At what pressure does TaVO5 (P2_1/m) reach a lattice parameter c of 12.3957 Å, to within 0.0050 Å? Calculations with r2SCAN in VASP answer this. The set of possible runs is fixed: 0, 1.5, 3, 4.5 and 6 GPa.

The search begins with a run at 1.5 GPa, giving 12.3797 Å.

As pressure usually shortens the lattice parameters, and the result so far is too low, 0 GPa is tried next. It yields 12.3984 Å.

That is close enough to the target of 12.3957 Å, and the search stops after two runs.

Interpolated between the runs, the setting for exactly 12.3957 Å is about 0.22 GPa.